**Locating a target work function for In (bcc) by scanning the thickness of a film with (111) faces**

This work finds, by LDA calculations with Quantum ESPRESSO, the thickness of a film with (111) faces for which the work function of In (bcc) equals 4.21 eV to within 0.01 eV. Geometry relaxation had been carried out with PBEsol before these calculations. The accessible settings are limited to 4.3, 6.4, 8.6 and 10.7 Å.

The first run, at 10.7 Å, gives 4.05 eV. With the first run at an extreme setting falling short of the target, the search continues only toward the remaining side. At 6.4 Å, the value is 4.21 eV. Since this matches the target of 4.21 eV within the tolerance, no further runs are needed.